The question here is at which pressure the minimum direct gap of TeO3 (R-3c) reaches 3.11 eV, within 0.04 eV. Calculations with HSE06@PBE in GPAW are used to answer it. Structural relaxation had already been done with PBE, and the calculations use those structures. Only the settings 0, 5, 10 and 15 GPa were available for the runs.

At 0 GPa, the first run yields 2.41 eV. Because the opening run already used the outermost setting and came out too low, the search could move in one direction only. The next run used 5 GPa, with the result 2.71 eV. A straight line through the last two runs reaches the target at about 11.7 GPa. The nearest available setting is 10 GPa, and it gives 2.93 eV. The last two runs, joined by a straight line, place the target at about 14.1 GPa. At 15 GPa, the nearest setting to that, the result is 3.12 eV. Here the tolerance is met, and the search stops after four runs in total.